It is asked at which thickness of a film with (100) faces the minimum direct gap of ThSeO (P4/nmm) reaches 3.955 eV, within 0.080 eV. The question is answered by calculations with HSE06 in VASP. The geometries had been obtained in advance by relaxation with r2SCAN. The settings open to calculation are restricted to 4, 6, 8 and 10 Å.

At 6 Å, the first run yields 2.851 eV.

The result lies below the target, and one run does not indicate the direction of change. A second run is therefore made at 8 Å, giving 2.661 eV.

Since the last step led away from the target, the direction is reversed and the run is made at 4 Å. The result is 3.979 eV.

The target is thus met at 4 Å, with 3.979 eV, after three runs.